The question is which of 9 crystals that contain yttrium reaches a density of 5.01 g/cm³, to within 0.10 g/cm³. Each candidate is calculated in turn using PBEsol in VASP.

Below, the table lists the mean atomic mass of each candidate, which is already known.

```json
[
  {"candidate": "YGa2BN4", "structure": "Pm", "mean atomic mass (u)": 36.90},
  {"candidate": "YIn7N8", "structure": "P4/mmm", "mean atomic mass (u)": 62.79},
  {"candidate": "YSc2In2N5", "structure": "I4mm", "mean atomic mass (u)": 47.85},
  {"candidate": "Na3CaYSe4", "structure": "P-43m", "mean atomic mass (u)": 57.09},
  {"candidate": "Y2Ga8Co", "structure": "P4/mmm", "mean atomic mass (u)": 72.23},
  {"candidate": "YGaIn2O6", "structure": "R3", "mean atomic mass (u)": 48.43},
  {"candidate": "YAlN2", "structure": "P-6m2", "mean atomic mass (u)": 35.98},
  {"candidate": "YSc2AlN4", "structure": "I-4m2", "mean atomic mass (u)": 32.73},
  {"candidate": "YIn4Sb3N8", "structure": "P3m1", "mean atomic mass (u)": 64.10}
]
```

The next candidate was chosen using a trend from earlier results for crystals that contain yttrium: a higher mean atomic mass mostly goes with a higher density. The first candidate is YAlN2, and its density comes out as 4.33 g/cm³. The result is below the target, so we choose a crystal with a higher mean atomic mass, namely YSc2In2N5 (47.85 u). It gives 6.38 g/cm³. A straight line through the last two results suggests a mean atomic mass near 39.92 u. Of those remaining, YGa2BN4 (36.90 u) is closest, and it gives 5.37 g/cm³. To reach the target of 5.01 g/cm³, the search rule and the values obtained so far call for a mean atomic mass in the range 35.98 u to 36.90 u. The untried candidates all lie outside this range, and for this reason no further runs were made. The best result remains that of YGa2BN4, 5.37 g/cm³.